# Finding the share of Mg replaced by Cd at which Mg4SiSnO8 (F-43m) reaches a target band gap

Question: at which share of Mg replaced by Cd does the band gap of Mg4SiSnO8 (F-43m) reach 2.408 eV, within 0.300 eV? Calculations with PBEsol in VASP answer it. Runs are possible only at 0, 25, 50, 75 and 100 %.

We start at 75 % and get 0.910 eV.
The value is too low. To learn which way it moves, we run at 100 % as well and obtain 0.570 eV.
The result moves further from the target, so we switch to the other side and run at 50 %. It yields 1.307 eV.
The last step helped but did not go far enough. We push on to 0 %, which gives 3.114 eV.
A linear estimate places the target at about 20 %. Since 25 % is the nearest available setting, the next run uses it and gives 1.850 eV.
0 % and 25 % sit next to each other in the list of settings. Their results enclose 2.408 eV, but each misses it by more than the tolerance. The search stops here with 25 % as the closest, at 1.850 eV. A straight line between the two points crosses the target near 14 %.

All runs described above appear here in the order of their execution.

```json
[
  {"share replaced (%)": 75, "band gap (eV)": 0.910},
  {"share replaced (%)": 100, "band gap (eV)": 0.570},
  {"share replaced (%)": 50, "band gap (eV)": 1.307},
  {"share replaced (%)": 0, "band gap (eV)": 3.114},
  {"share replaced (%)": 25, "band gap (eV)": 1.850}
]
```